The task is to find, among 11 crystals of space group R32, one whose formation energy is -1.5348 eV/atom, within 0.1000 eV/atom. I calculate candidates one by one with MACE-MPA-0 in MACE. Here is the mean nearest-neighbour distance for each candidate, as known from earlier calculations.

| candidate | mean nearest-neighbour distance (Å) |
|---|---|
| SrGeS3 | 2.55 |
| LaLuIn2O6 | 2.16 |
| ZrHf2S3 | 2.61 |
| LaLuAl2O6 | 1.99 |
| CaZrGa2O6 | 2.01 |
| LiAgBi2O6 | 2.11 |
| SrSc2TiO6 | 1.98 |
| Fe2Pt | 2.65 |
| BaSc2B2O7 | 1.63 |
| BaSc2SnO6 | 2.07 |
| LaLuGa2O6 | 2.05 |

Among crystals of space group R32, a larger mean nearest-neighbour distance mostly goes with a higher formation energy, according to earlier results. That guides which candidate I try.

1. First comes BaSc2SnO6. Its formation energy is -2.7698 eV/atom.
2. The value is too low. Next is ZrHf2S3, with a larger mean nearest-neighbour distance of 2.61 Å, and it gives -1.4907 eV/atom.

This meets the target -1.5348 eV/atom within the tolerance, and the search ends with this crystal.